The question was at which biaxial strain in its plane the minimum direct gap of Al2NCl (single layer) comes to 2.756 eV, within 0.006 eV. We answered it with PBE calculations in ABINIT. Calculations are available only at 0, +0.75, +1.5 and +3 %.

A first calculation at +1.5 % yielded 2.713 eV. Since one run alone gives no direction and the value was too low, a second run followed at +0.75 %. It yielded 2.669 eV. The last change moved away from the target. We therefore turned to +3 %, on the other side, and obtained 2.752 eV. This lies within the tolerance of the target value. No further runs are needed.